Our question: at what strain along a shortest lattice vector under uniaxial stress does the minimum direct gap of Sb2Te2Se (single layer) reach 0.811 eV, within 0.006 eV? We answer it with PBEsol calculations in GPAW 26.7.0. The crystal structures were relaxed beforehand, with PBE. Our choice is limited to 0, +1, +2 and +3 %. Any other setting is outside what we can compute.

We start at +2 %. The result is 0.863 eV. That is too high. One run does not tell us which way to go. So we make a second run, at +3 %. It gives 0.814 eV. The result lies within the tolerance. The search is over after two runs.